Calculations with PET-OMAD-S in UPET 0.3.1, made for one candidate at a time, are to find which of 13 crystals with the rock-salt structure has a transverse speed of sound of 2.39 km/s, within 0.09 km/s. Previous calculations provide the mean nearest-neighbour distance for all candidates.

```
candidate  mean nearest-neighbour distance (Å)
AgCl                                    2.7230
ScP                                     2.6231
InAs                                    2.8280
SrO                                     2.5622
SrS                                     2.9848
HfAs                                    2.6790
CdS                                     2.7020
SrSe                                    3.0986
YAs                                     2.8747
GeTe                                    2.9493
RbH                                     2.9666
SrTe                                    3.3037
CsI                                     3.8156
```

Earlier results for crystals with the rock-salt structure show that those with a larger mean nearest-neighbour distance mostly have a lower transverse speed of sound. This relation guides the choice among the candidates.

1. AgCl is taken first, with a result of 1.16 km/s.
2. Too low a result calls for a smaller mean nearest-neighbour distance. The choice falls on SrO, whose mean nearest-neighbour distance is 2.5622 Å, and it gives 3.30 km/s.
3. A linear estimate from the last two results places the target near a mean nearest-neighbour distance of 2.6306 Å. The closest remaining candidate is ScP, at 2.6231 Å, which yields 4.15 km/s.
4. The value for ScP departs from the target, which the rule of thumb did not predict. The mean nearest-neighbour distance is thus not all that counts, and the search proceeds. To bring the value down, a crystal with a larger mean nearest-neighbour distance is needed. CdS, with 2.7020 Å, gives 2.43 km/s.

It is thus the crystal that was looked for.